This part of the data set records a search for the biaxial strain in the (001) plane that brings the mean nearest-neighbour distance of SiGe2Sn (Cm) to 2.4644 Å, to within 0.0010 Å, using calculations with WC in SIESTA. Runs can be carried out at -1, 0, +1 and +2 % and at no other settings.

The first run, at 0 %, gives 2.4743 Å.

The result up to here was too high. Given that stretching a crystal usually moves its atoms apart, the appropriate next setting was −1 %, and it gave 2.4644 Å.

The run at −1 % gives 2.4644 Å, which meets the target of 2.4644 Å. In all, two runs were needed.